Density of NaF (rock salt) as a function of pressure

This experiment determines, with rSCAN in GPAW 26.7.0, the pressure at which NaF (rock salt) has a density within 0.030 g/cm³ of 3.136 g/cm³. No setting other than 0, 2, 4 and 8 GPa can be used in the runs.

An initial run at 8 GPa returns 3.206 g/cm³.

The current result is too high. It is known that pressure raises the density, so the search moves to 4 GPa, where the value is 3.052 g/cm³. At this point the search stops without success. The results for the adjacent settings 4 GPa and 8 GPa lie on either side of the target of 3.136 g/cm³, but neither is within the tolerance. Setting 8 GPa is the closer, with 3.206 g/cm³. Drawing a straight line between the two results gives about 6.2 GPa for the target.